**Finding the share of O replaced by S that gives CdAl2O4 (spinel) a chosen mean nearest-neighbour distance**

The mean nearest-neighbour distance of CdAl2O4 (spinel) is to be brought to 2.2921 Å, within 0.0200 Å, by a suitable choice of share of O replaced by S. The calculations use r2SCAN in VASP. The choice is limited to 0, 25, 50, 87.5 and 100 %, since these are the only settings at which runs can be made.

The search starts at 50 %, with a result of 2.1389 Å. The value is below the target, and a single run does not show which way to go. A second run at 25 % gives 2.0540 Å. Drawing a straight line through the two latest points puts the target at roughly 95 %. At 100 %, the nearest available setting, the result is 2.4420 Å. The last two results, joined by a straight line, reach the target at about 71 %. A run at 87.5 %, the nearest setting, gives 2.2952 Å. The result lies within the tolerance, and the search stops here.